We search for the number of layers that brings the band gap of ZrS2 (CdI2 type) to 1.29 eV. The tolerance is 0.01 eV. All runs use r2SCAN in VASP 6.6.1. These calculations start from structures already relaxed with r2SCAN+D3(BJ). The runs are limited to 1, 2, 3 and 5 layers.

First run: at 1 layer, the value is 1.54 eV. The first run sat at the edge of the available settings. Its value came out too high. All remaining candidates lie on one side, and 2 layers is next. It yields 1.47 eV. The direction was right, the step too short. So we continue to 3 layers. The result is 1.42 eV. Not far enough yet. Continuing in the same direction to 5 layers gives 1.29 eV. This is within the tolerance of the target, 1.29 eV. The search ends here, after four runs.

Here are the runs described above, listed in the order made.

| layers | band gap (eV) |
|---|---|
| 1 | 1.54 |
| 2 | 1.47 |
| 3 | 1.42 |
| 5 | 1.29 |